Using VASP with LDA, candidates from 8 crystals of space group I-4m2 are calculated one by one until the formation energy matches -3.3753 eV/atom within 0.1000 eV/atom. From earlier calculations, the volume per atom is already known for each candidate:

```
candidate  volume per atom (Å³)
ZrTiO4                   12.511
GaIn2Sb3                 31.668
LiLaNb2O7                12.800
In3AsP2                  25.674
GeSn3C2                  19.062
TaAl2Ni                  14.065
Ga3AsP2                  20.410
Al3AsP2                  20.902
```

In earlier results for crystals of space group I-4m2, crystals with a larger volume per atom mostly show a higher formation energy. That is the rule used here to select candidates.

1. The search begins with TaAl2Ni, whose formation energy is -0.2218 eV/atom.
2. Too high. A smaller volume per atom is needed, so ZrTiO4 (12.511 Å³) is next, giving -3.6048 eV/atom.
3. The last two results, joined by a straight line, point to a volume per atom of about 12.616 Å³. Of those left, LiLaNb2O7 with 12.800 Å³ is nearest. It yields -3.2075 eV/atom.

No untried candidate has a volume per atom between 12.511 Å³ and 12.800 Å³, which is where the results so far and the search rule place the wanted crystal. With that, the search is over after three runs. The nearest value came from LiLaNb2O7: -3.2075 eV/atom.